## Among films that contain indium, a crystal with the right ionisation energy

The task is to pick out, among 12 films that contain indium, one with an ionisation energy of 6.0 eV, within 0.1 eV. Each candidate is calculated in turn with PBE+D4 in CP2K 2026.2. The crystal structures used here had previously been brought to equilibrium with PBE.

Previous calculations supply the starting point here, namely the band gap of each candidate:

```
candidate        crystal structure    film  band gap (eV)
InAs(110)              zinc blende   6.5 Å           0.53
AlIn2N3(100)                Cmc2_1  15.4 Å           0.80
CuInS2(110)                  I-42d   7.9 Å           0.68
InN(110)               zinc blende   5.3 Å           0.58
Al4InAs2P3(010)                 Cm   8.0 Å           1.37
In2SbAs(100)                Pmn2_1   6.8 Å           0.45
Ga2InAsP2(100)                Imm2   4.0 Å           1.80
GaInAsP(11-20)                 R3m  10.3 Å           0.95
Al2InAs2P(100)                Imm2   8.2 Å           1.27
LuInO3(100)                   C2/m   5.8 Å           2.07
In2AsP(11-20)                  R3m   4.3 Å           1.74
InCuSe2(110)                 I-42d   4.2 Å           1.19
```

The choice is guided by a trend seen in earlier results for films that contain indium: those with a larger band gap mostly have a higher ionisation energy as well.

For CuInS2(110), the first crystal tried, the result is 5.1 eV.

Since the value is below the target, the search moves to a crystal with a larger band gap, namely LuInO3(100) (2.07 eV), which gives 6.0 eV.

The result sits close enough to the target to settle the matter, and the search ends with this crystal after two runs.